Finding the strain along [010] under uniaxial stress that gives NaSi2N3 (Cmc2_1) the band gap we want

We run GPAW 26.7.0 with PBEsol+D3 on NaSi2N3 (Cmc2_1) and change the strain along [010] under uniaxial stress until the band gap lands on 4.346 eV, within 0.004 eV. We don't relax the structures in these runs. That step uses PBEsol, a different method, and happens first. The settings we can actually compute are -2.4, -1.6, -0.8 and 0 %, and that is the full list.

Our first try is at 0 %, and it comes out at 4.256 eV. Starting at an end of the range, we get a value that is too low. That leaves one direction to search in. -0.8 % comes next and gives 4.290 eV. If we draw a straight line through the last two points, it reaches the target near -2.12 %. We run the closest available setting, -2.4 %, and get 4.345 eV. That is within the tolerance, so we stop here after three runs.